To establish the biaxial strain in the (100) plane that gives ZrHf3Se3S5 (Cm) an effective electron mass of 0.542 mₑ, within 0.004 mₑ, a series of r2SCAN+D3(BJ) calculations is run in the unnamed code. Calculations are available only at -1, -0.5, 0, +0.5 and +1 %.

The search begins at 0 %, where the result is 0.584 mₑ. The value lies above the target, but with only one point the direction in which to proceed is undetermined. A run at +0.5 % gives 0.604 mₑ. On a linear estimate from the last two points, the target would be met at about −1.05 %. A run at −1 %, the nearest setting available, gives 0.542 mₑ. This satisfies the tolerance. The search therefore ends, having required three runs in total.

The following table gives all runs in the order in which they were made.

| strain (%) | electron mass (mₑ) |
|---|---|
| 0 | 0.584 |
| 0.5 | 0.604 |
| −1 | 0.542 |